# Minimum direct gap screening across crystals of space group I-4

Which of these 12 crystals of space group I-4 reaches a minimum direct gap of 5.0 eV, to within 0.1 eV? Candidates were calculated one by one, HSE06 in the unnamed plane-wave code. The structures had been relaxed with r2SCAN beforehand. Mean atomic mass is available for all candidates beforehand:

| candidate | mean atomic mass (u) |
|---|---|
| AgSiBO4 | 30.11 |
| Ga2CuAuS4 | 66.03 |
| LaYV2O8 | 38.14 |
| Cu2ZnSnSe4 | 78.38 |
| ZnCu2GeTe4 | 96.94 |
| ZnCu2SiSe4 | 67.06 |
| Mg2VGaP4 | 36.65 |
| HfTiGe2O8 | 41.63 |
| MgCdSi2P4 | 39.60 |
| AgSnBO4 | 43.06 |
| MgCdSn2P4 | 62.25 |
| ZnCu2GeSe4 | 72.62 |

The choice is guided by earlier results for crystals of space group I-4, where a higher mean atomic mass mostly came with a smaller minimum direct gap.

I started with Mg2VGaP4. Result: 1.3 eV.

Below target, so the next candidate has a lower mean atomic mass: AgSiBO4 at 30.11 u. It gives 5.0 eV.

That is close enough to 5.0 eV to be within the tolerance, so this crystal is the one sought.